### A search among crystals of three elements for a given minimum direct gap

Among 12 crystals of three elements, a crystal is sought whose minimum direct gap is 2.9 eV, to within 0.1 eV. For this purpose the minimum direct gap is calculated candidate by candidate with revTPSS using VASP. The structures used here had previously been relaxed with PBEsol.

Values of the mean atomic mass, known beforehand for every candidate, are collected in the following table.

| candidate | structure | mean atomic mass (u) |
|---|---|---|
| ZnBeS2 | P6_3mc | 35 |
| Cd2TeSe | Cm | 108 |
| Li6Br3N | Fm-3m | 30 |
| BaHCl | P4/nmm | 58 |
| NaSi2N3 | Cmc2_1 | 20 |
| Ga2InAs3 | Cmc2_1 | 80 |
| Al4InSb5 | R3m | 83 |
| ZrSi3O8 | P3m1 | 25 |
| AlInO3 | R32 | 38 |
| Si3SnO8 | C2 | 28 |
| ZrHfO4 | P4/mmm | 56 |
| Mg4ZnO5 | I4/m | 24 |

The selection makes use of the observation, from earlier results for crystals of three elements, that a higher mean atomic mass is mostly accompanied by a smaller minimum direct gap.

The first candidate is Si3SnO8, for which a minimum direct gap of 3.8 eV is obtained. This result is too high, so a crystal with a higher mean atomic mass is taken next: AlInO3, with a mean atomic mass of 38 u. It gives 2.9 eV. This crystal is therefore the one that was sought, and the search ends.